## Adjustment of pressure toward a set lattice parameter c for SiO2 (Cc)

The aim was to find the pressure at which the lattice parameter c of SiO2 (Cc) reached 7.96 Å, within 0.03 Å. Calculations with r2SCAN in VASP were used. Runs were possible only at 0, 3, 6 and 9 GPa.

Run 1 was made at 0 GPa and gave 8.27 Å. The value so far was too high. Since pressure usually shortens the lattice parameters, the next run used 3 GPa, which gave 7.95 Å. That met the target of 7.96 Å within the tolerance, which closed the search. Between the runs, 7.96 Å itself corresponded to about 2.91 GPa, by interpolation.